Adjustment of the ionisation energy of SiO2 (rutile) by thickness of a film with (001) faces

This entry records the search for the thickness of a film with (001) faces at which the ionisation energy of SiO2 (rutile) reaches 6.699 eV, within 0.020 eV. Each run is a PBEsol+D3 calculation performed in GPAW. All structures used here were previously relaxed with r2SCAN. Calculations are available only at the following settings: 4, 6.7, 9.4 and 12.1 Å.

A first calculation at 4 Å returns 6.820 eV. At the extreme setting used first, the value was too high. This leaves only the settings on one side to be tried. The run at 6.7 Å gives 6.700 eV. This value meets the target of 6.699 eV within the tolerance, which concludes the search.